Search among crystals that contain gallium for a wanted band gap

The aim is to identify, among 11 crystals that contain gallium, one with a band gap of 4.1 eV (within 0.1 eV), calculating candidates one after another with PBE in the unnamed plane-wave code. The volume per atom of each candidate, known from earlier calculations, is listed in the following table.

<table>
<tr><th>candidate</th><th>volume per atom (Å³)</th></tr>
<tr><td>Ga3InAs4 (Amm2)</td><td>25.2</td></tr>
<tr><td>GaInN2 (Cm)</td><td>13.8</td></tr>
<tr><td>ScGa3In2N6 (Cm)</td><td>13.6</td></tr>
<tr><td>GaAuGeTeSe3 (P1)</td><td>27.5</td></tr>
<tr><td>GaAs (wurtzite)</td><td>23.7</td></tr>
<tr><td>Ga2Te2S (Cc)</td><td>30.4</td></tr>
<tr><td>Ba3Ca3GaBiO2 (P-4m2)</td><td>27.6</td></tr>
<tr><td>Lu2AlGaO6 (R3)</td><td>11.1</td></tr>
<tr><td>AlGaBi2O6 (R3)</td><td>12.0</td></tr>
<tr><td>Zn2AlGaIn2O8 (R3m)</td><td>11.9</td></tr>
<tr><td>Ga2In2Sb3As (R3m)</td><td>31.7</td></tr>
</table>

Since, for crystals that contain gallium, a larger volume per atom has mostly been found together with a smaller band gap, this trend served as a guide for the choice.

1. For Ga2Te2S, the first candidate, the result is 0.8 eV.
2. Since the value falls short, a candidate with a smaller volume per atom comes next. That is Lu2AlGaO6 (11.1 Å³), which gives 4.1 eV.

The search thus ends with this crystal, which meets the target within the tolerance.